### Exercise: a search through gallium vacancies for a chosen defect formation energy

We have 13 gallium vacancies and want the one with a defect formation energy of 4.5 eV, allowing 0.3 eV. The defect formation energy is calculated with PET-OMat-S in UPET 0.3.1 for one candidate at a time.

Earlier calculations give the outward shift of the neighbours of each candidate, listed in the table below.

\begin{tabular}{lrrr}
\hline
candidate & crystal structure & defect & mean outward shift of neighbours (Å) \\
\hline
GaBO3 & R-3c & Ga vacancy, cell of 39 atoms & 0.162 \\
AlGa2Sb3 & P3m1 & Ga vacancy (site 2 of 2), cell of 23 atoms & -0.206 \\
Al3GaAs2P2 & Pm & Ga vacancy, cell of 31 atoms & -0.052 \\
Ca2GaSn & Amm2 & Ga vacancy, cell of 27 atoms & -0.061 \\
Ga2CS & R3m & Ga vacancy (4-fold site), cell of 27 atoms & 0.382 \\
ZnGaPS & R3m & Ga vacancy, cell of 27 atoms & -0.083 \\
Ga2Se3 & Cc & Ga vacancy (site 2 of 2), cell of 29 atoms & -0.358 \\
GaTe & – & Ga vacancy, sheet, cell of 35 atoms & -0.653 \\
Al2GaSb3 & Cm & Ga vacancy, cell of 35 atoms & -0.271 \\
AlGaIn2O6 & R3 & Ga vacancy, cell of 39 atoms & 0.190 \\
ScAl3Ga2N6 & Cm & Ga vacancy (site 1 of 2), cell of 35 atoms & 0.172 \\
Mn3Ga & I4/mmm & Ga vacancy, cell of 31 atoms & -0.056 \\
GaIn2Sb3 & P3m1 & Ga vacancy, cell of 23 atoms & -0.217 \\
\hline
\end{tabular}

Among gallium vacancies, earlier results show the defect formation energy mostly rising with the outward shift of the neighbours: a larger outward shift of the neighbours usually means a higher defect formation energy. This guides the search.

1. First we calculate the Ga vacancy in Al2GaSb3 and obtain 2.3 eV.
2. The value is too low, so we choose the Ga vacancy in Mn3Ga, which has a larger outward shift of the neighbours of -0.056 Å. The calculation gives 2.4 eV.
3. Too low. Next is the Ga vacancy in GaBO3, whose outward shift of the neighbours is larger, at 0.162 Å. Its result is 9.3 eV.
4. A straight line through the last two results puts the target at an outward shift of the neighbours of about 0.010 Å. Of the remaining candidates, the Ga vacancy in Al3GaAs2P2 (-0.052 Å) comes nearest, and it gives 4.4 eV.

This is within the tolerance, so this crystal is the one we were looking for.